Finding the strain along [100] under uniaxial stress that gives CaTi2PbO6 (P4mm) a chosen electronic permittivity

The target is an electronic permittivity of 5.48 for CaTi2PbO6 (P4mm), within 0.01, and the variable to adjust is the strain along [100] under uniaxial stress. Each run was a calculation with r2SCAN in the unnamed plane-wave code. For this part of the report, the only settings that could be modelled were -1.5, -1, -0.5 and 0 %.

A first run was made at 0 %, and the result is 5.57.

The first run used the setting at one end of the available range, and the value it gave was too high. This meant that only the settings on one side of it were left to try, so the next run used -1 %, which gave 5.48. The result is within the tolerance of the target, so the search finished after two runs.